The question is: what biaxial strain in the (001) plane brings the minimum direct gap of Sr2ZrO4 (I4/mmm) to 3.34 eV, to within 0.01 eV? The calculations use revTPSS in VASP. Runs can be done at 0, +0.8, +1.6 and +2.4 %, and at no other setting.

Run 1 is at 0 % and gives 3.40 eV. The result of the first run, made at the edge of the range of settings, was above the target. This leaves settings on one side only. Of these, +0.8 % is run next, with the result 3.34 eV. This result is within the tolerance, and the search ends after two runs.